Question: at which biaxial strain in the (001) plane does the maximum zone-centre phonon frequency without LO shift of MnF2 (rutile) reach 429 cm⁻¹, within 2 cm⁻¹? We answer it with calculations using PBEsol in GPAW 26.7.0. The available settings are 0, +1.2, +2.4 and +3.6 %. There are no runs at any other setting.

We start at 0 %. That gives 464 cm⁻¹. Too high at an extreme setting means the search can only move one way. The next run uses +1.2 % and returns 454 cm⁻¹. On a straight line through the last two results, the target sits at about +4.2 %. At +3.6 %, the nearest setting, we get 428 cm⁻¹. At +3.6 % the result is 428 cm⁻¹, within the tolerance. Done after three runs.